At which pressure does the lattice parameter a of Ca3TaBiO7 (I4mm) reach 3.8506 Å, within 0.0010 Å? We answer this with calculations using PBE+D3(BJ) in VASP. The runs are limited to 0, 0.5, 1 and 2 GPa.

We start at 2 GPa. The result is 3.8484 Å.

The last result was too low. The next step follows from the fact that pressure usually shortens the lattice parameters. We therefore try 1 GPa. The run gives 3.8542 Å.

The target, 3.8506 Å, falls between the results for 1 GPa and 2 GPa. No setting lies between these two. Neither result is close enough. The best available is 2 GPa, which gives 3.8484 Å. Linear interpolation puts the target at about 1.62 GPa.